Calculations with PBEsol in VASP are used to determine the biaxial strain in the (11-20) plane at which the maximum zone-centre phonon frequency without LO shift of B2PN (R3m) comes to 1008 cm⁻¹, within a tolerance of 3 cm⁻¹. The calculations, however, can only be carried out at -0.8, 0, +0.8 and +1.6 %, and at no other settings.

The search opens with a run at 0 %, and the result is 987 cm⁻¹. Because the value falls short of the target and one point alone does not reveal the trend, we add a run at -0.8 %, which yields 1006 cm⁻¹. At -0.8 % we obtain 1006 cm⁻¹, close enough to 1008 cm⁻¹, so the search is complete after two runs.